The question was at which pressure the band gap of VPb2Se2ClO8 (P2_1) comes to 1.214 eV, within 0.020 eV. We answered it with r2SCAN calculations in VASP. No setting other than 0, 2, 4 and 6 GPa is accessible to the calculations.

The initial run at 0 GPa resulted in 1.540 eV. Starting at the limit of the range, the first run gave too high a value. The remaining settings all lie on one side of it. Of these, 2 GPa comes next. Its run gives 1.413 eV. A straight line through the last two runs reaches the target at about 5.1 GPa. The nearest available setting is 6 GPa, which gave 1.217 eV. This lies within the tolerance of the target value. No further runs are needed.